### Search over strain along [100] under uniaxial stress for the density of Ga3In3Se4S2 (Cm)

The aim was a density of 4.98 g/cm³ for Ga3In3Se4S2 (Cm), with a tolerance of 0.01 g/cm³, reached by varying the strain along [100] under uniaxial stress. All runs were done in VASP at the r2SCAN+D3(BJ) level. Runs were available for -3, -2, -1 and 0 %, and only for these.

The first run, at 0 %, gave 4.94 g/cm³. -2 % was run next and gave 5.02 g/cm³. It lay on the side indicated by physics, since stretching a crystal usually lowers its density and the value so far had been too low. A straight line through the last two runs reached the target at about -1.0 %. The nearest available setting was -1 %, which gave 4.98 g/cm³. The result lay within the tolerance of the target, so no further runs were made.